### Selecting from crystals of space group I4mm on the basis of longitudinal speed of sound

Here 13 crystals of space group I4mm are searched for a longitudinal speed of sound of 7.0 km/s, within 0.2 km/s, with one candidate at a time calculated by r2SCAN in the unnamed code.

Values of the mean nearest-neighbour distance for all candidates are available from earlier calculations and appear below.

| candidate | mean nearest-neighbour distance (Å) |
|---|---|
| SrPdGe3 | 2.6765 |
| Ti2VC2N | 2.0980 |
| TiAlCu | 2.5936 |
| TiAlAg | 2.7543 |
| Ta2V2Si4As3P | 2.5447 |
| Ti2V2Si4As3P | 2.5293 |
| WSiGe | 2.6195 |
| TiAlIr | 2.6208 |
| NbVMo | 2.6813 |
| BaCa3Sb2O | 2.7757 |
| HfTi2C2N | 2.1243 |
| Nb2V2Si4As3P | 2.5470 |
| BaSr2CaSb2O | 2.8250 |

For crystals of space group I4mm, earlier results indicate that the longitudinal speed of sound is mostly lower where the mean nearest-neighbour distance is larger. The search uses this as a guide. The search starts with Ti2V2Si4As3P, which gives 7.5 km/s. Since the result is too high, the next candidate has a larger mean nearest-neighbour distance. This is TiAlCu, at 2.5936 Å, and it gives 6.5 km/s. A straight line through the last two results puts the target at a mean nearest-neighbour distance of about 2.5614 Å. Of those left, Nb2V2Si4As3P comes nearest (2.5470 Å), and it gives 7.1 km/s. The crystal thus meets the target within the tolerance, and the search ended.